## Transverse strain of Sc5AlN6 (C2/m) as a function of strain along [100] under uniaxial stress

For Sc5AlN6 (C2/m), the aim is a transverse strain of -0.193 % within 0.020 %, reached by varying the strain along [100] under uniaxial stress. The runs use PBE in Quantum ESPRESSO. Runs can be carried out at -1, -0.5, +0.5 and +1 %, and at no other setting.

The search begins at +0.5 %, where the result is -0.092 %.

The value obtained so far is too high. Since a crystal that is stretched in one direction usually shrinks across it, the next run uses +1 %, which gives -0.181 %. The result therefore matches the target of -0.193 % within the tolerance, and no further runs are needed.